In this exercise we look among 8 crystals of space group I-4m2 for one with an effective electron mass of 0.192 mₑ, within 0.010 mₑ. The effective electron mass is calculated for one candidate at a time with PBEsol in Quantum ESPRESSO.

The table below lists the band gap of every candidate, taken from earlier calculations.

```
candidate	band gap (eV)
Cd5Se2S3	0.68
Cd2PbS3	1.20
YSc2InN4	0.69
LiLaNb2O7	1.59
LiZnAgS2	0.49
Zn2HgSe2S	0.35
Mg3Hg2Se5	0.53
HfCdAs2O8	2.87
```

The choice of candidates is guided by earlier results for crystals of space group I-4m2, in which a larger band gap mostly comes with a larger effective electron mass.

Our first choice is Cd5Se2S3. Its effective electron mass is 0.079 mₑ.

Since we are below the target, the next candidate should have a larger band gap. We choose LiLaNb2O7, whose band gap is 1.59 eV, and get 0.500 mₑ.

A straight line through the last two results puts the target at a band gap of about 0.92 eV. Of the candidates left, YSc2InN4 is closest, at 0.69 eV. It gives 0.280 mₑ.

At this point the search comes to an end without finding the crystal it was meant to find. What we have learned so far, together with the guiding rule, narrows the expected band gap to the range from 0.68 eV to 0.69 eV, but no candidate left untried has a value in that range. Of all the crystals computed, YSc2InN4 came closest, with 0.280 mₑ.